Our goal here is a volume per atom of 21.68 Å³ for HfS2 (CdI2 type), within 0.06 Å³. We vary the biaxial strain in the (0001) plane and calculate each setting with PBE+D3(BJ) in VASP. Here the calculations cover 0, +0.8, +1.6 and +2.4 % and no other settings.

We begin with +1.6 %, which gives 22.07 Å³. Right now we are too high. Here the physics helps: stretching a crystal usually gives it more volume. That points us to 0 %, which gives 21.51 Å³.

We take a linear estimate through the last two runs: about +0.49 %. The nearest available setting, +0.8 %, gives 21.79 Å³. The target of 21.68 Å³ falls between the results for 0 % and +0.8 %, two neighbouring settings, but neither result lands within the tolerance. The closer one is +0.8 %, at 21.79 Å³. If we draw a straight line between the two results, it reaches 21.68 Å³ at about +0.49 %.